# Search among crystals of space group P4/mmm for a given formation energy

Of 14 crystals of space group P4/mmm, the one whose formation energy equals -2.975 eV/atom to within 0.100 eV/atom is to be identified. Calculations are done singly, with r2SCAN+rVV10 using the unnamed code.

The mean nearest-neighbour distance of each candidate is known from earlier calculations and is listed below.

```
candidate,mean nearest-neighbour distance (Å)
GaNi5P,2.294
K2SnPbCl6,2.982
Cd4Te2SeS,2.905
TaCo2Rh,2.603
CaHfAl2O6,1.958
Y2CoSn8,3.009
SrHfAl2O6,1.970
Al3NiRh2,2.531
AlCuPd2,2.618
TaVC2,2.158
In2Rh,2.732
Ca3MnO4,2.265
Sr2HfTiO6,2.139
MgHfAl2O6,1.944
```

The choice is guided by a trend seen in earlier results for crystals of space group P4/mmm: where the mean nearest-neighbour distance is larger, the formation energy is mostly higher as well.

First, Y2CoSn8 was calculated, giving -0.285 eV/atom. Too high. Following the rule of thumb, Ca3MnO4 was chosen next for its smaller mean nearest-neighbour distance of 2.265 Å, and it gave -2.915 eV/atom. This identifies the crystal in question, and no further candidates were examined.